To see at which share of Si replaced by Ge Si (diamond) attains a mean nearest-neighbour distance of 2.498 Å, within 0.007 Å, we run a sequence of calculations with PBE in CP2K. The calculations are limited to a fixed set of settings, namely 0, 25, 62.5, 87.5 and 100 %, and no values in between are available.

A first run at 87.5 % yields 2.465 Å. That is too low, and from one run we cannot tell which way to go. So we try 62.5 % as well, which gives 2.439 Å. We moved further from the target with that step. At 100 %, on the opposite side, the result is 2.500 Å. That meets the tolerance, and we can stop after three runs.

It helps to have the runs side by side, so here they are in the order in which they were performed.

| share replaced (%) | mean nearest-neighbour distance (Å) |
|---|---|
| 87.5 | 2.465 |
| 62.5 | 2.439 |
| 100 | 2.500 |